For Ge2SeS (Pmc2_1), we want the number of layers at which its band gap equals 1.180 eV within 0.020 eV. Runs with LDA in VASP settle this. We took the crystal structures as relaxed beforehand with rev-vdW-DF2. Only the settings 1, 2, 3 and 4 layers were available for the calculations.

At 3 layers, the first calculation gives 0.913 eV. The result falls short of the target, and one run gives no direction, so the next run is at 2 layers. It gives 1.069 eV.

The direction was right, the step too small. At 1 layer, further on, the result is 1.186 eV. That meets the target: at 1 layer the value is 1.186 eV, after three runs in total.